This search concerns AlAs (zinc blende): which biaxial strain in the (001) plane brings its maximum zone-centre phonon frequency without LO shift to 352 cm⁻¹, within 1 cm⁻¹? Each run is a calculation with PBE in Quantum ESPRESSO. Only the settings -3, -2, -1 and 0 % are available for runs.

The search begins at 0 %, with a result of 346 cm⁻¹. Since the first run was made at an extreme setting and returned a value that was too low, the search can continue in one direction only. The next run used -2 % and gave 357 cm⁻¹. By a linear estimate from the last two runs, the target lies near -1.1 %. The closest available setting, -1 %, gives 352 cm⁻¹. Since this is within the tolerance, the search is closed, having taken three runs in total.